Search for the pressure that brings the volume per atom of HfTa3C4 (Pm-3m) to 11.38 Å³, within 0.01 Å³, using RPBE calculations in VASP 6.6.1. Calculations are limited to the settings 0, 2.5, 5 and 7.5 GPa.

First run at 0 GPa: 11.66 Å³. The result is too high, and pressure lowers the volume per atom. Moved to 5 GPa accordingly, which gives 11.47 Å³.

From a linear estimate the target lies at about 7.4 GPa. The run at 7.5 GPa, as near as is available, gives 11.38 Å³. Inside the tolerance, so search finished. Total: three runs.